The mean nearest-neighbour distance of CsOs2O6 (Fd-3m) is to be brought to 2.039 Å, with a tolerance of 0.001 Å, by varying the biaxial strain in the (001) plane. All values are obtained from PBEsol calculations in GPAW 26.7.0. Only a limited set of settings is available for the calculations, namely -3, -1.5, 0, +1.5 and +3 %.

A starting value of 2.044 Å is obtained at +3 %. It is known that stretching a crystal usually moves its atoms apart. With the current value too high, the setting is therefore moved to 0 %, and 2.039 Å is obtained. This value is accepted, as it lies within the tolerance of the target.